Finding the pressure at which CoAg (R-3m) reaches a target volume per atom

Calculations with MACE-MPA-0 in MACE 0.3.16 are used to find the pressure at which the volume per atom of CoAg (R-3m) equals 13.62 Å³ to within 0.05 Å³. Only the settings 0, 3, 6, 9 and 12 GPa were available for the runs.

The first run, at 6 GPa, gives 14.06 Å³. It is known that pressure lowers the volume per atom. With the present value too high, the next run therefore uses 9 GPa, which yields 13.82 Å³.

Linear estimation from the last two runs gives about 11.5 GPa. Of the available settings, 12 GPa lies nearest, and it yields 13.61 Å³. The tolerance is satisfied at this point, which concludes the search.